Finding the number of layers that gives PbI2 (P6_3mc) the wanted minimum direct gap

The task is to find the number of layers at which the minimum direct gap of PbI2 (P6_3mc) reaches 2.86 eV, within 0.03 eV. We answer this with PBEsol+D3 calculations in GPAW. Structure relaxation was done beforehand, using r2SCAN+D3(BJ). You can pick from 1, 2, 3 and 4 layers, and no other settings are possible for the runs.

Our starting point is 2 layers, with a result of 2.44 eV.

Too low so far. To see which way the value moves, we try 1 layer and get 2.85 eV.

That falls within the tolerance, so the search is finished.